Searching crystals of three elements for a target effective electron mass

Among 13 crystals of three elements, we want one whose effective electron mass comes to 0.41 mₑ, within 0.01 mₑ. Calculations run one candidate at a time with rSCAN in GPAW 26.7.0. We took structures that had already been relaxed with PBE.

From earlier calculations, the band gap is already known for every candidate:

```
candidate           band gap (eV)
Al2SbAs (Pmn2_1)              1.2
Na5Sr2As3 (I4/mmm)            0.6
Tl3SbS3 (R3m)                 1.8
Cs3KCl4 (Pm-3m)               5.2
AlGaO3 (R-3)                  4.4
Al4AsP3 (P-43m)               1.6
Tl3Br2Cl (P-6m2)              2.4
HfGeO4 (P-4m2)                1.3
YGaN2 (P3m1)                  1.2
Li4I3Cl (Pm-3m)               4.9
HfGeO4 (Cmmm)                 2.0
InBN2 (P3m1)                  1.0
TiSiC2 (R3m)                  1.5
```

In earlier results for crystals of three elements, the ones whose band gap is larger mostly have an effective electron mass that is larger, so the band gap is a useful guide here. To start, we calculate Al2SbAs and get 0.36 mₑ. Too low a value calls for a larger band gap. The candidate Tl3SbS3, with 1.8 eV, is calculated next and gives 0.41 mₑ. That fits the target of 0.41 mₑ, so this crystal is the answer.